For ZrSi2GeO8 (I-4), the aim is to locate the biaxial strain in the (001) plane at which the minimum direct gap equals 2.234 eV within 0.020 eV. The runs below were done with PBEsol in GPAW 26.7.0. For this question the available runs cover -0.75, 0, +0.75 and +1.5 % only.

The search begins at 0 %, where the result is 2.392 eV. This is too high, and since a single run does not show which way to go, a second one is made at -0.75 %, giving 2.543 eV. A straight line through the last two runs reaches the target at about +0.78 %. The nearest available setting is +0.75 %, which gives 2.243 eV. With this the result falls inside the tolerance, so no further runs are needed.